Which share of Se replaced by S brings the lattice parameter a of Ge2TeSe (single layer) to 4.051 Å, within 0.004 Å, was established by successive PBEsol calculations with GPAW 26.7.0. Calculations are available only at 0, 25, 50, 75 and 100 %, so the search is confined to these settings.

The value obtained at 75 %, the starting point, is 3.991 Å. The value is too low, but the direction of the required change is not yet known. A calculation at 100 % gives 3.962 Å. A linear estimate based on the two most recent runs places the target near 23 %, so the next calculation is made at 25 %, the closest available setting. It yields 4.033 Å. Drawing a straight line through the last two points suggests a setting of about 6 %. The calculation at 0 %, the nearest possible value, gives 4.050 Å. That result falls within the tolerance, which brought the search to an end.